We look for the biaxial strain in the (100) plane that brings the volume per atom of Au3Pd2Ir (C2/m) to 15.529 Å³, to within 0.010 Å³, with PBEsol calculations run in VASP. Calculations are limited to the settings -2.4, -1.6, -0.8 and 0 %.

The first run, at 0 %, gives 15.624 Å³. The current result is too high. Because stretching a crystal usually gives it more volume, the step goes to -1.6 %. It gives 15.446 Å³. A straight line through the last two runs reaches the target near -0.85 %. The nearest available setting is -0.8 %, which gives 15.524 Å³. That meets the target 15.529 Å³ within the tolerance. Search complete after three runs.